## NbWSe4 (P-6m2): strain along [1-100] under uniaxial stress needed for a given mean nearest-neighbour distance

Goal: find the strain along [1-100] under uniaxial stress at which the mean nearest-neighbour distance of NbWSe4 (P-6m2) reaches 2.6006 Å, within 0.0020 Å. Calculated with rVV10 in the unnamed code. We can compute at -4.5, -3, -1.5 and 0 % and at no other settings.

At 0 % the value is 2.6053 Å. So far the value is too high. We know that stretching a crystal usually moves its atoms apart. That points to -1.5 %, which gives 2.5934 Å. -1.5 % and 0 % are neighbours, and the target of 2.6006 Å falls between their results. Neither is close enough. The search ends without a match. Best is 0 %, at 2.6053 Å. Linear interpolation gives about -0.6 % for the target.